The change in volume per atom of Mo (bcc) was calculated with LAMMPS at the spline MEAM level for several values of the pressure, until a value of -4.1 % was reached within 0.2 %. The available settings are restricted to 3, 6, 9 and 12 GPa.

At 3 GPa, a value of -1.2 % was obtained. The first run sat at the edge of the available settings and exceeded the target. The search therefore moved inward to 6 GPa, where the result was -2.3 %.

Linear estimation from the last two runs gives approximately 10.9 GPa. The calculation was therefore performed at 12 GPa, the nearest setting available, and gave -4.2 %. The deviation from the target of -4.1 % is smaller than the tolerance, and the search was stopped at this point.

A complete list of the runs, given in the order of execution, is provided in the table below.

```
pressure (GPa)  change in volume (%)
3                               -1.2
6                               -2.3
12                              -4.2
```